The biaxial strain in the (0001) plane at which ZrSiC2 (P6_3mc) reaches a given effective hole mass

At what biaxial strain in the (0001) plane does the effective hole mass of ZrSiC2 (P6_3mc) come to 0.77 mₑ, within 0.01 mₑ? This is answered by calculations with PBEsol, carried out in VASP. Calculations exist at -2.4, -1.2, 0, +1.2 and +2.4 %. Settings in between were not run.

A first run is made at 0 %. It gives 0.68 mₑ. The value is below the target, and a single run does not show the direction to take. A second run at +1.2 % gives 0.77 mₑ. This meets the target of 0.77 mₑ within the tolerance. The search took two runs in total.